Target: a mean nearest-neighbour distance of 2.3405 Å for ZrHfC2 (P4/mmm), with a tolerance of 0.0020 Å. We vary the strain along [100] under uniaxial stress and calculate each case with PBE in CP2K 2026.2. Only -4.5, -3, -1.5 and 0 % are possible settings for a run here.

The first calculation is at −1.5 %, and it gives 2.3281 Å. So far the result is too low. The physics helps here: stretching a crystal usually moves its atoms apart. Following that, we run 0 % and obtain 2.3407 Å. That lands within the tolerance around the target 2.3405 Å, and we stop. If we interpolate, the exact value 2.3405 Å falls at roughly −0.02 %.